Here 12 crystals that contain aluminium are screened for a formation energy of -2.56 eV/atom, within 0.09 eV/atom. The formation energy of each candidate is computed separately with PBE in VASP. The candidates are listed below together with their mean nearest-neighbour distance. Each value is taken from earlier calculations.

```
candidate	structure	mean nearest-neighbour distance (Å)
GaAlP2	Cm	2.3795
AlCoPt	P3m1	2.4989
Y2Al2BN5	R3m	1.8755
YAlCo3Si	P6_3/mmc	2.4566
Sc2AlBN4	R3m	2.0705
Al4B2P5N	P1	1.9454
Cs3AlF6	Fm-3m	2.2529
Al5P4N	R3m	2.2349
Al2PbO4	Ama2	1.8493
EuAl3Ga	I4mm	2.7116
AlIn2	I4/mmm	3.1170
Al3GaIn2P2N4	P1	2.0476
```

Within crystals that contain aluminium, earlier results show a trend. Those whose mean nearest-neighbour distance is larger mostly have a formation energy that is higher. This trend guides which candidate is taken next.

1. The search starts with AlCoPt, which gives -0.32 eV/atom.
2. Since the result is too high, Y2Al2BN5 is chosen next for its smaller mean nearest-neighbour distance of 1.8755 Å. It yields -0.82 eV/atom.
3. Since the result lies above the target, a crystal with a smaller mean nearest-neighbour distance is taken next: Al2PbO4, at 1.8493 Å, which gives -2.51 eV/atom.

With this result, the target of -2.56 eV/atom is met within the tolerance. The crystal sought has thus been found.